# How the biaxial strain in the (0001) plane sets the volume per atom of ZnS (P6_3mc)

The question here is at which biaxial strain in the (0001) plane the volume per atom of ZnS (P6_3mc) comes to 19.872 Å³, to within 0.020 Å³. Calculations with Stillinger-Weber in LAMMPS 22 Jul 2025 are used to find it. Only the following settings can be computed: -0.8, 0, +0.8 and +1.6 %.

We start with 0 % and obtain 19.750 Å³. We know that stretching a crystal usually gives it more volume. With the current value too low, this points to +1.6 % as the next setting, and the run there gives 20.026 Å³. A linear estimate from the last two runs points to about +0.71 %. The nearest setting we can use is +0.8 %, and it gives 19.885 Å³. This is within the tolerance, so the search ends here.